# Finding the share of Ga replaced by In that gives Ga3AsP2 (Cc) a chosen band gap

I tried to determine the share of Ga replaced by In at which Ga3AsP2 (Cc) reaches a band gap of 1.15 eV, allowing a deviation of 0.10 eV. All runs were done with PBEsol in the unnamed code. The settings available to me were 0, 33.3, 66.7, 83.3 and 100 %, and no others.

The first calculation was at 0 %, and the result was 1.32 eV. I began with the extreme setting, but the value it gave was too high. All remaining settings lay on one side of it. With 33.3 % I obtained 0.84 eV. My search ended without a suitable setting. The target of 1.15 eV falls between the results of 0 % and 33.3 %, and since these are neighbours, there is nothing in between to try. The closest result is 1.32 eV, for 0 %. Interpolating linearly, I would expect the target at about 12 %.